In this example we want to find the share of V replaced by Nb at which the density of V (bcc) comes to 6.54 g/cm³, within 0.10 g/cm³. We answer this with calculations using PBEsol in Quantum ESPRESSO 7.5. Only 0, 25, 50, 75 and 100 % are available as settings for the runs, and any answer must be chosen from among them.

To get started, we calculate at 50 % and obtain 7.83 g/cm³.

That lies above the target, and one run alone cannot tell us the direction. A second run at 0 % gives 6.54 g/cm³.

The result lies within the tolerance, which means the search is finished. Reaching 6.54 g/cm³ took two runs.